**A screen of crystals that contain strontium by longitudinal speed of sound**

Which of 11 crystals that contain strontium had a longitudinal speed of sound of 3.754 km/s, within 0.100 km/s? The longitudinal speed of sound was calculated for one candidate at a time with PET-MAD-S 1.6 in UPET.

The volume per atom of the candidates had been calculated before, and the values appear in the table below.

| candidate | structure | volume per atom (Å³) |
|---|---|---|
| SrLaBi | I4/mmm | 36.303 |
| SrPbCl4 | R-3m | 28.587 |
| CsSr2AsI2 | P-6m2 | 40.825 |
| SrCa3Zn2As4 | Amm2 | 28.929 |
| Sr2Ag2PbAs | P-6m2 | 27.612 |
| BaSrSi12 | Amm2 | 19.563 |
| Sr2Al3Ge3PbH3 | R3 | 19.667 |
| SrZrO3 | cubic perovskite | 14.227 |
| SrCaBi | Imm2 | 36.194 |
| Na2SrCdSb2 | Pmc2_1 | 29.384 |
| BaSrBi | Imm2 | 41.986 |

Among crystals that contain strontium, a larger volume per atom had mostly gone together with a lower longitudinal speed of sound in earlier results. The search made use of this. The first candidate was CsSr2AsI2, with a longitudinal speed of sound of 2.717 km/s. The value was too low, pointing to a smaller volume per atom. The next candidate, SrCaBi with 36.194 Å³, gave 3.366 km/s. With the result too low, the next pick was Na2SrCdSb2, whose volume per atom was smaller at 29.384 Å³. It gave 3.323 km/s. Contrary to the rule of thumb, Na2SrCdSb2 took the value further from the target. The volume per atom alone did not decide the outcome, and the search continued. Since the value was below the target, SrPbCl4 was tried next, with a smaller volume per atom of 28.587 Å³. The result was 3.741 km/s. The match was close enough to 3.754 km/s, and the search among the crystals ended with this one.